Screening crystals that contain yttrium for a target band gap

The goal is a band gap of 0.901 eV, to within 0.100 eV, among 15 crystals that contain yttrium. Candidates are calculated one after another with PBEsol in VASP.

Previous calculations provide the mean nearest-neighbour distance for each candidate, shown in the table.

```
candidate	structure	mean nearest-neighbour distance (Å)
YGeSbS4	I-4m2	2.68
LaLuYScO6	R3	2.17
YScGa2N4	Cmmm	2.22
Y2SnPbO6	R-3	2.16
YSc3AlInAs6	Pmm2	2.72
Y2Ti2O7	Fd-3m	2.01
YCdPt	I4mm	2.91
LaYSc2O6	Fm-3m	2.17
YSc3Sb4	R-3m	2.93
Y2CdHg	P4/mmm	3.18
YSc4AlGaN7	Cm	2.13
CsYSe2	R-3m	3.04
Y4CdHg3	Im-3m	3.18
Y3In2N5	Immm	2.38
NaYS2	R-3m	2.76
```

The mean nearest-neighbour distance serves as a guide here, since earlier results for crystals that contain yttrium show that a larger mean nearest-neighbour distance mostly comes with a smaller band gap. The calculation for YSc3AlInAs6, the first candidate, yields 0.000 eV. The result is below the target. We move to a smaller mean nearest-neighbour distance and take Y3In2N5 (2.38 Å), which gives 0.885 eV. This crystal matches the target value 0.901 eV, so the search stops after two runs.